Search for a specified surface energy in films that contain phosphorus

The aim is to find, among 10 films that contain phosphorus, one whose surface energy equals 0.740 J/m² within 0.020 J/m². Candidates are calculated one at a time with MACE-MPA-0+D3(BJ), using MACE 0.3.16.

Earlier calculations provide the mean nearest-neighbour distance of each candidate, listed as follows.

\begin{tabular}{lrrr}
\hline
candidate & crystal structure & film & mean nearest-neighbour distance (Å) \\
\hline
Mg2Be4P3N(010) & Cm & 7.0 Å & 1.9854 \\
GaIn2AsP2(010) & Imm2 & 12.3 Å & 2.4492 \\
GaIn2P3(010) & Imm2 & 18.2 Å & 2.4367 \\
GaP(110) & zinc blende & 7.7 Å & 2.3340 \\
BaNaP(10-10) & P-62m & 6.8 Å & 2.9715 \\
In5As3P2(11-20) & R3m & 8.5 Å & 2.5802 \\
Al5GaAs4P2(010) & Cm & 6.0 Å & 2.3584 \\
TaAsP(100) & C2/m & 8.0 Å & 2.5161 \\
Cd2P3I(001) & C2/c & 7.4 Å & 2.4846 \\
In5AsP4(100) & Imm2 & 8.5 Å & 2.5344 \\
\hline
\end{tabular}

The choice of candidates follows a trend from earlier results for films that contain phosphorus: a larger mean nearest-neighbour distance mostly comes with a lower surface energy.

The calculation begins with Mg2Be4P3N(010) and yields 1.111 J/m².

To lower the result, we select Al5GaAs4P2(010), with a larger mean nearest-neighbour distance of 2.3584 Å. Its value is 0.994 J/m².

Since the result exceeds the target, the next candidate has a larger mean nearest-neighbour distance. This is In5AsP4(100) (2.5344 Å), which gives 0.734 J/m².

The search is thus complete after three runs, with this crystal as the result.